Goal: a density of 6.312 g/cm³ (within 0.050 g/cm³) for Ag3AsSe3 (R3c), reached by changing the pressure. Calculations were done with PET-MAD-S 1.6 in UPET. Runs were only possible at 0, 1.5, 3, 4.5 and 6 GPa.

The first run, at 3 GPa, gave 6.921 g/cm³.
Because pressure raises the density and the last result was too high, the next setting followed directly: 1.5 GPa. Its run gave 6.632 g/cm³.
From a linear estimate through the last two runs, the target lay at about −0.2 GPa. We ran the nearest available setting, 0 GPa, and got 6.293 g/cm³.
With that, the target was met and the search was closed.